The question considered here is which biaxial strain in the (0001) plane brings the density of Ga2TeSe (P3m1) to 5.24 g/cm³, to within 0.01 g/cm³. It is answered by calculations in GPAW with PBE+D3(BJ). Runs were possible at -1.6, -0.8, 0, +0.8 and +1.6 % only, and the discussion below is confined to these settings.

A first run is made at 0 %, yielding 5.29 g/cm³. At +0.8 %, the calculation gives 5.23 g/cm³. This setting was selected because the preceding value was too high and because stretching a crystal usually lowers its density. The result agrees with the target of 5.24 g/cm³ to within the tolerance, so no further runs are required.